### Finding the right biaxial strain in the (010) plane for a target mean nearest-neighbour distance of Ni6Pd (Immm)

Using PBEsol in VASP 6.6.1, we search for the biaxial strain in the (010) plane that gives Ni6Pd (Immm) a mean nearest-neighbour distance of 2.449 Å, within a tolerance of 0.002 Å. Keep in mind that the runs are limited to -0.8, 0, +0.8 and +1.6 %.

Our first calculation is at 0 %, and it gives 2.433 Å.

We are too low at the moment. Recall that stretching a crystal usually moves its atoms apart. Following that, we try +0.8 % next, which gives 2.448 Å. This is within the tolerance, and no further runs are needed.